## Screening of crystals of four elements for a target formation energy

It is to be found which of 16 crystals of four elements reaches a formation energy of -0.9856 eV/atom to within 0.1000 eV/atom. For this, LDA calculations in VASP 6.6.1 are run on one candidate at a time.

Below, the candidates are listed together with their mean nearest-neighbour distance, known from earlier calculations.

| candidate | mean nearest-neighbour distance (Å) |
|---|---|
| NiPdSiGe (Pmc2_1) | 2.335 |
| Sm2YZn4Cd (R-3m) | 2.951 |
| Os2P2IN (Pc) | 2.114 |
| Al4Cd2Se3S5 (Cm) | 2.448 |
| V4ZnCdO8 (F-43m) | 1.949 |
| ScNbPb2O6 (Amm2) | 2.022 |
| ZrTi4Nb3N8 (R3m) | 2.125 |
| Ca2TaBiO6 (I4/m) | 2.094 |
| GeSb2Te2Se2 (Imm2) | 2.710 |
| Al2GaAsP2 (P3m1) | 2.363 |
| GeSnSeS (P4/mmm) | 2.794 |
| NbSi3Ge2C2 (P3m1) | 2.128 |
| MgTiBi2O6 (R3) | 2.020 |
| Ta2Nb2SiC3 (R3m) | 2.244 |
| Zr3Co3Si2Ge (P-6) | 2.493 |
| Sc2GaInS6 (P-6m2) | 2.463 |

Earlier results for crystals of four elements show that those with a larger mean nearest-neighbour distance mostly have a higher formation energy. This trend is used to guide the choice of candidates. A first calculation was made for GeSnSeS, giving -0.3129 eV/atom. The last result lies above the target, which points to a crystal with a smaller mean nearest-neighbour distance. Zr3Co3Si2Ge, at 2.493 Å, produces -0.8522 eV/atom. A linear estimate from the last two results places the target near a mean nearest-neighbour distance of 2.419 Å. The closest remaining candidate is Al4Cd2Se3S5, at 2.448 Å, for which -0.9741 eV/atom was obtained. This is the crystal that was looked for, and no further candidates are examined. In total, three runs were required.